Task: find the pressure at which the density of SiGe2C (P-6m2) reaches 4.88 g/cm³, within 0.04 g/cm³. Each run calculates the density with rev-vdW-DF2 in VASP 6.6.1. Calculations can be run at 0, 2, 4 and 6 GPa and at no other settings.

At 0 GPa, the first calculation gives 3.48 g/cm³.

The current value is too low. Since pressure raises the density, the next run uses 2 GPa, which gives 4.87 g/cm³. This is within the tolerance, so the search ends.